### Setting the volume per atom of SrGaGeH (P3m1) by adjusting the biaxial strain in the (0001) plane

We look for the biaxial strain in the (0001) plane that brings the volume per atom of SrGaGeH (P3m1) to 19.32 Å³, allowing a deviation of 0.04 Å³. Each run uses PBEsol in VASP 6.6.1. Calculations can only be carried out at the following settings: 0, +1, +2 and +3 %.

At 0 %, the first calculation gives 18.59 Å³. The value so far is too low. Since stretching a crystal usually gives it more volume, the next setting to try is +2 %, which gives 19.08 Å³. A linear estimate based on the last two runs gives about +3.0 %. Running at the nearest setting, +3 %, yields 19.33 Å³. Since this value lies within the tolerance, no further run is needed.